Search among crystals of space group Imm2 for a wanted maximum zone-centre phonon frequency without LO shift

Of 12 crystals of space group Imm2, which reaches a maximum zone-centre phonon frequency without LO shift of 331.2 cm⁻¹ (tolerance 10.0 cm⁻¹)? Each candidate is calculated in turn with MACE-MPA-0 in MACE 0.3.16. Known volume per atom per candidate, taken from previous calculations:

| candidate | volume per atom (Å³) |
|---|---|
| MgZn2Hg2S5 | 23.3 |
| Fe3CoNi3 | 11.4 |
| CrW2CN2 | 9.6 |
| ZrSi4Ge4C | 20.1 |
| Al2GaAs2P | 22.5 |
| Ta3WN4 | 10.6 |
| MnCrTe2 | 23.4 |
| TaVP2 | 14.4 |
| LuGaO3 | 11.4 |
| Hf2Ti2NbN5 | 10.8 |
| SiGeSn2S8 | 22.0 |
| Sc4GaIn2N7 | 11.7 |

For crystals of space group Imm2, volume per atom and maximum zone-centre phonon frequency without LO shift have mostly moved in opposite directions in earlier results: a larger volume per atom, a lower maximum zone-centre phonon frequency without LO shift. Candidates are picked accordingly.

Run 1: MnCrTe2. Result 179.0 cm⁻¹.

Being below the target, this result points to a crystal with a smaller volume per atom. TaVP2, whose volume per atom is 14.4 Å³, gives 382.0 cm⁻¹.

A larger volume per atom should lower the result. Candidate ZrSi4Ge4C (20.1 Å³) gives 479.1 cm⁻¹.

The result for ZrSi4Ge4C moved away from the target, against the rule of thumb. The volume per atom is not all that counts. Since the value is above the target, MgZn2Hg2S5 follows, with its larger volume per atom of 23.3 Å³. It gives 337.6 cm⁻¹.

This crystal is the one sought. Search complete.